Which of the crystals of 5 elements has the wanted transverse speed of sound?

The task is to find which of 9 crystals of 5 elements has a transverse speed of sound of 3.385 km/s, within 0.060 km/s. For this, the transverse speed of sound of one candidate after another is calculated with MACE-MPA-0, using MACE 0.3.16.

The table below gives the known mean atomic mass of all candidates.

| candidate | structure | mean atomic mass (u) |
|---|---|---|
| ZrHfSiSnO8 | Pmm2 | 45.38 |
| Ba2LaInCu2O7 | Pmm2 | 59.04 |
| ZrHfCo4SiGe3 | Amm2 | 75.14 |
| Ni2PtRuSi2Ge2 | P1 | 76.87 |
| ZrTiSiSnO8 | P-1 | 34.49 |
| MgZn5TeSe3S2 | Pm | 64.99 |
| Mg2Zn2SiGeS8 | C2/m | 38.33 |
| ZnCdSiGeO6 | Pc | 37.45 |
| LaLuTaAsO8 | Cm | 58.15 |

In earlier results for crystals of 5 elements, crystals with a higher mean atomic mass mostly showed a lower transverse speed of sound. Candidates are therefore picked with this trend in mind. The first candidate is MgZn5TeSe3S2, for which a transverse speed of sound of 2.208 km/s is obtained. The value is too low. The next candidate is therefore Mg2Zn2SiGeS8, whose mean atomic mass of 38.33 u is lower, and 2.683 km/s is found for it. The result lies below the target. For this reason ZrTiSiSnO8 is taken next, as its mean atomic mass is lower (34.49 u). A value of 4.530 km/s is obtained. If a straight line is drawn through the last two results, the target is expected at a mean atomic mass of about 36.87 u. The closest candidate left is ZnCdSiGeO6 (37.45 u), for which 4.027 km/s is obtained. The search ends without a match. From the results obtained so far and the rule used to guide the search, the wanted crystal is expected to have a mean atomic mass between 37.45 u and 38.33 u, but none of the untried candidates falls in that range. The closest result, 4.027 km/s, was obtained for ZnCdSiGeO6.